Among 11 point defects in crystals that contain nitrogen, one with a defect formation energy of 2.9 eV, within 0.4 eV, was to be found. Candidates were calculated one at a time with PET-OMat-S in UPET. Earlier calculations have already provided the outward shift of the neighbours of every candidate. These values are listed here:

```
candidate  crystal structure                                               defect  mean outward shift of neighbours (Å)
Si4GeSnN8                R3m  N vacancy (next to 3 Si and 1 Sn), cell of 27 atoms                                 0.013
Sc4InN5                 C2/m           Sc vacancy (site 1 of 2), cell of 29 atoms                                 0.155
GaIn3N4                P-43m                  Ga-on-In antisite, cell of 32 atoms                                -0.159
Sc2AlN3               I4/mmm                  Al-on-Sc antisite, cell of 30 atoms                                -0.079
Ta2CN                 Cmc2_1                         Ta vacancy, cell of 31 atoms                                 0.148
HfTi2CN2              I4/mmm                  Hf-on-Ti antisite, cell of 30 atoms                                 0.027
SiGe5N8                   Pm           Ge vacancy (site 3 of 5), cell of 27 atoms                                 0.022
Nb2VCN2               I4/mmm                         Nb vacancy, cell of 29 atoms                                 0.015
ScGaN2                  R-3m                          N vacancy, cell of 27 atoms                                 0.000
Nb3CN2                 P-6m2                          N vacancy, cell of 23 atoms                                 0.020
Ga6PN5                  P3m1           Ga vacancy (site 6 of 6), cell of 35 atoms                                 0.295
```

Earlier results for point defects in crystals that contain nitrogen show that those with a larger outward shift of the neighbours mostly have a higher defect formation energy, and this was used to guide the choice of candidates.

A value of 8.8 eV was obtained for the Sc vacancy in Sc4InN5, the first candidate. Too high a result was obtained, and the next candidate, the Al-on-Sc antisite in Sc2AlN3, was picked for its smaller outward shift of the neighbours of -0.079 Å. Its result is 1.6 eV. A linear estimate from the last two results places the target at an outward shift of the neighbours of about -0.037 Å. The nearest remaining candidate is the N vacancy in ScGaN2, at 0.000 Å, which gave 3.1 eV. The tolerance is met, so this is the crystal that was being looked for.